The share of I replaced by Br giving Cs2GePbI6 (Fm-3m) a band gap of 1.41 eV (within 0.01 eV) is sought. Each run uses HSE06@PBE in GPAW 26.7.0. Before the runs, all structures had been relaxed with PBEsol. Runs are available only at 0, 33.3, 66.7, 83.3 and 100 %.

Initial setting 33.3 %, result 1.18 eV. Low by more than the tolerance. Second point at 66.7 %: 1.22 eV. Continue further, to 83.3 %: 1.38 eV. The last step helped but did not reach the target, so 100 % is next. It gives 1.45 eV. The two neighbouring settings 83.3 % and 100 % bracket the target of 1.41 eV, yet both results are outside the tolerance, so the search stops here. Nearest result: 1.38 eV, for 83.3 %. Linear estimate of where the target would be reached: 90 %.

Run list, in order of execution:

| share replaced (%) | band gap (eV) |
|---|---|
| 33.3 | 1.18 |
| 66.7 | 1.22 |
| 83.3 | 1.38 |
| 100 | 1.45 |